For ZrTiS4 (P-3m1), the biaxial strain in the (0001) plane is sought at which the in-plane stress equals -4.707 GPa to within 0.400 GPa. The runs use LDA in CP2K 2026.2. Calculations can be done at -2.4, -1.2, +1.2 and +2.4 % and at no other setting.

At +1.2 %, the first run gives 2.069 GPa. It is known that more stretching needs more tensile stress. With the current value too high, the search continues at -2.4 %, which yields -4.664 GPa. This is within the tolerance, and the search ends.